## Finding the biaxial strain in the (001) plane that gives Na2HgO2 (I4/mmm) a chosen minimum direct gap

The question here is at which biaxial strain in the (001) plane the minimum direct gap of Na2HgO2 (I4/mmm) reaches 1.68 eV, within 0.01 eV. We answer it with PBEsol calculations in Quantum ESPRESSO 7.5. The list of possible settings is short: -4.5, -3, -1.5 and 0 %. Nothing outside that list can be run.

Starting at 0 %, we get 1.84 eV.

Since the first run sat at one end of the range and its value was already too high, there is only one direction left to go. So we move to -3 %, which gives 1.69 eV.

Close enough, so no further runs are needed.